For ZrSiC2 (R3m), the strain along [0001] under uniaxial stress is sought at which the maximum zone-centre phonon frequency without LO shift equals 774.94 cm⁻¹ to within 2.00 cm⁻¹. The maximum zone-centre phonon frequency without LO shift is calculated with PBEsol using VASP. No settings other than -0.8, 0, +0.8 and +1.6 % could be computed in this series.

Starting at 0 %, the calculation yielded 763.90 cm⁻¹. As the value is too low and the direction is not yet known, a second point was calculated at −0.8 %. The result was 773.78 cm⁻¹. The result agrees with the target of 774.94 cm⁻¹ within the tolerance, so no further runs are needed. The search took two runs.